Pressure required for a given band gap of Ga2InBN4 (P3m1)

This section determines the pressure for which the band gap of Ga2InBN4 (P3m1) is 1.634 eV within 0.007 eV. All runs use LAK in VASP. The calculations used crystal structures relaxed with r2SCAN. Runs are available at 0, 4, 8 and 12 GPa and at no intermediate or further settings.

A first run at 0 GPa results in 1.527 eV.

The first run used a setting at one end of the available range, and the result was too low. Only settings on one side are therefore left, and 4 GPa was run next. It gave 1.583 eV.

The straight line through the two most recent results crosses the target at about 7.6 GPa. At 8 GPa, the nearest setting available, the result is 1.633 eV.

The result is within the tolerance, which ends the search. In total, three runs were needed.